Calculations with PET-OMat-S in UPET are used to answer one question: at which pressure does NaMnF4 (Cmmm) reach a volume per atom of 12.41 Å³, within 0.10 Å³? Runs can only be made at 0, 5, 10, 15 and 20 GPa.

The first run, at 0 GPa, gives 13.55 Å³.

Here the result is too high. Since pressure lowers the volume per atom, we can tell where to look rather than guess. The next run uses 5 GPa, and it yields 12.42 Å³. That value is near enough to the target, so we stop after two runs.